Objective: identify which of 10 crystals of space group Cm that contain sulfur has a band gap of 2.56 eV, within 0.10 eV. The band gap is calculated with LDA in CP2K 2026.2, one candidate at a time. The geometries used here come from an earlier relaxation with r2SCAN.

For guidance, the already known mean atomic mass of the candidates is tabulated below.

```
candidate,mean atomic mass (u)
Cd5Se2S3,82
Mg5Se2S3,38
Zn5Se2S3,58
Ag10SbPS8,74
CaMg2ZnCd2S6,48
Cd5PbSe4S2,96
Hg5Se2S3,126
K2Na2H4SeS3,25
MgZn4S2O3,40
Cu2SnS3,57
```

Earlier results for crystals of space group Cm that contain sulfur show that a higher mean atomic mass mostly goes with a smaller band gap. This guides the choice among crystals of space group Cm that contain sulfur.

Cd5PbSe4S2 is calculated first. Its band gap is 0.56 eV. Since the value falls short of the target, K2Na2H4SeS3 is chosen next for its lower mean atomic mass of 25 u. Result: 2.50 eV. This crystal satisfies the requirement, so no further candidates are checked. Total: two runs.